**Selecting among crystals of space group I-4m2 a crystal with a prescribed maximum zone-centre phonon frequency without LO shift**

Among 12 crystals of space group I-4m2, one is sought whose maximum zone-centre phonon frequency without LO shift equals 881.66 cm⁻¹ within 20.00 cm⁻¹. The candidates are calculated one after the other with PET-OMAD-S in UPET 0.3.1. The table below lists the mean atomic mass of each candidate, which is already known.

| candidate | mean atomic mass (u) |
|---|---|
| Al2In2BN5 | 36.44 |
| ScGeSbTe4 | 107.11 |
| ZrGeO4 | 37.98 |
| ZnHg2SeS2 | 101.61 |
| Ga2GeS4 | 48.62 |
| GaIn4As4N | 84.27 |
| Zr2Al3Ga3 | 59.07 |
| Cd5Te2SeS2 | 96.03 |
| BaMgAgGe2 | 82.95 |
| Mg4PNCl2 | 26.64 |
| Ga5BiSb4 | 104.46 |
| MgCd2Se3 | 81.01 |

The choice is guided by earlier results for crystals of space group I-4m2: where the mean atomic mass is higher, the maximum zone-centre phonon frequency without LO shift mostly takes a smaller value.

Starting with ScGeSbTe4, the calculated maximum zone-centre phonon frequency without LO shift is 188.36 cm⁻¹. Since the value is too low, a candidate with a lower mean atomic mass is chosen, namely Al2In2BN5 (36.44 u). The calculation gives 894.27 cm⁻¹. The result matches the target of 881.66 cm⁻¹ within the tolerance, so this crystal is the one looked for, found after two runs.